For BN (P-6m2), the aim is to locate the biaxial strain in the (0001) plane at which the band gap equals 4.32 eV within 0.01 eV. The runs below were done with rev-vdW-DF2 in VASP. For this question the available runs cover -2.4, -1.6, -0.8 and 0 % only.

Starting at 0 %, the calculation gives 4.29 eV.

The opening run sat at the end of the available range and fell short of the target. Only one direction is left to try, so -0.8 % follows, with a result of 4.34 eV. No available setting reaches the target of 4.32 eV within the tolerance. It falls between the results of the neighbours -0.8 % and 0 %, of which -0.8 %, with 4.34 eV, is the closer. Joining the two results with a straight line puts the target at approximately -0.48 %.